For WSO (Cmmm), the strain along [100] under uniaxial stress is varied until the mean nearest-neighbour distance comes within 0.001 Å of 2.112 Å, with each setting calculated in VASP 6.6.1 at the PBEsol level. The available settings are limited to -1, 0, +1 and +2 %, and no runs are possible at other values.

A first calculation at 0 % yields 2.119 Å. The next setting is -1 %, since the value so far is too high and stretching a crystal usually moves its atoms apart. The run with -1 % returns 2.112 Å. The target is thereby met within the tolerance, so no further runs are made.